At which pressure does the band gap of Mg2SnO4 (spinel) come to 2.12 eV, within 0.01 eV? Calculations with PBEsol in VASP are used to answer this. Calculations are available only at the following settings: 0, 2.5, 5 and 10 GPa.

The first setting tried is 0 GPa, and the value there is 1.98 eV. The search proceeds to 2.5 GPa and obtains 2.05 eV. This follows from the first run, made at the edge of the range, having returned too low a value, which left only one side to explore. A straight line through the last two runs reaches the target at about 5.0 GPa. The nearest available setting is 5 GPa, which gives 2.12 eV. This value is acceptable, being within the tolerance, and the search concludes with three runs in all.

Below, the runs set out above are listed in full, in the order in which they were made.

| pressure (GPa) | band gap (eV) |
|---|---|
| 0 | 1.98 |
| 2.5 | 2.05 |
| 5 | 2.12 |